Which of 11 crystals that contain platinum attains a band gap of 1.15 eV, within a tolerance of 0.08 eV? Candidates are calculated in turn, at the HSE06 level in VASP. Structural relaxation had been carried out in advance with PBE.

The table below gives the mean atomic mass of each candidate, which is known in advance.

| candidate | structure | mean atomic mass (u) |
|---|---|---|
| Ti3PtS8 | R-3m | 49.60 |
| HfPtSi | half-Heusler | 133.89 |
| YPtSb | half-Heusler | 135.25 |
| TiPtGe | half-Heusler | 105.19 |
| Zr3PtS8 | R-3m | 60.44 |
| MnPtSb | half-Heusler | 123.93 |
| Na2PtO6 | R-3 | 37.45 |
| LiPtClO6 | P312 | 37.05 |
| Ag2PtF6 | P-3m1 | 58.31 |
| PtS | P4_2/m | 113.57 |
| K2Pt4Se3S3 | Cm | 99.30 |

Which candidate to try is decided with reference to crystals that contain platinum, for which earlier work shows that a higher mean atomic mass is mostly accompanied by a smaller band gap. First in line is MnPtSb, with a calculated band gap of 0.00 eV. Being too low, the result points towards a lower mean atomic mass. The choice falls on K2Pt4Se3S3 (99.30 u), which gives 1.83 eV. Of the candidates not yet calculated, TiPtGe, with a mean atomic mass of 105.19 u, lies nearest to the linear estimate of 108.45 u. It gives 1.59 eV. As the result exceeds the target, the next candidate should have a higher mean atomic mass. PtS, with 113.57 u, yields 1.20 eV. The target of 1.15 eV is matched to within the tolerance, and the search among the crystals stops here.